**Finding the number of layers that gives CdCl2 (R-3m) the wanted effective electron mass**

The target is an effective electron mass of 0.383 mₑ for CdCl2 (R-3m), within 0.004 mₑ, and the setting to be found is the number of layers. All runs use r2SCAN+D3(BJ) in GPAW. The available settings are limited to 1, 2, 3 and 5 layers, and no runs are possible between or beyond them.

A first run at 2 layers gives 0.416 mₑ. That is above the target, but one point does not tell which way to go. A run at 3 layers gives 0.396 mₑ. The last step went the right way but not far enough, so the next run is at 5 layers, further on. It gives 0.382 mₑ. That result is close enough to 0.383 mₑ, and the search stops.